For MnFeNi6 (Fm-3m), we look for the share of Ni replaced by Pt at which the density comes to 16.642 g/cm³, allowing 0.500 g/cm³ either way. We use PET-OMat-S in UPET for each calculation. The available settings are 0, 33.3, 66.7, 83.3 and 100 %, and runs can only be done at these values.

We start at 66.7 % and get 15.193 g/cm³. We are below the target, and one run is not enough to know the direction. So the next run is at 100 %, and it gives 17.702 g/cm³. With a straight line through the two latest results, we expect the target near 86 %. The nearest setting we have is 83.3 %, and there we get 16.441 g/cm³. Good, that lies within the tolerance of the target value. The search ends here.